### Crystals that contain cobalt screened for a given elastic constant C11

Calculations with PET-OMat-S in UPET were run one candidate at a time to find which of 14 crystals that contain cobalt had an elastic constant C11 of 67.18 GPa, within 8.00 GPa. We started from the volume per atom of the candidates, which earlier calculations had already provided, as given below.

```
candidate,structure,volume per atom (Å³)
CoCuSi4,R-3m,13.66
Co2NiPt,P4mm,12.25
CoAg2Pb,Heusler,19.09
Zr2Co2SbAs,R3m,17.76
AlCo3SnS2,R-3m,14.67
CdCo2O3,I-4m2,13.69
CoNi4Pd5,P-6m2,13.32
Co6SiGe2,P-6,11.50
TiCo4W,F-43m,12.06
Al4CoNi,R-3m,15.16
TiCo8Mo3,P3m1,12.07
MgCoO2,R-3m,9.68
CoW2Si3Ge3,I4mm,14.07
Co2Cu2AsP,P4mm,12.30
```

Previous results for crystals that contain cobalt pointed to a lower elastic constant C11 in those with a larger volume per atom, and this served as the guide for the search.

The calculation for the first candidate, MgCoO2, gave 289.76 GPa. Since the value was too high, the next candidate had a larger volume per atom. This was Al4CoNi, with a volume per atom of 15.16 Å³, and it gave 167.03 GPa. The result was above the target, and we moved to a larger volume per atom with Zr2Co2SbAs (17.76 Å³), which gave 228.63 GPa. Zr2Co2SbAs did not follow the rule of thumb, and its result ended further from the target. The volume per atom therefore did not fully decide the outcome, and we carried on. Because the last result was too high, CoAg2Pb, with a larger volume per atom of 19.09 Å³, was calculated next and gave 63.78 GPa. With this result close enough to 67.18 GPa, the search among the crystals was complete.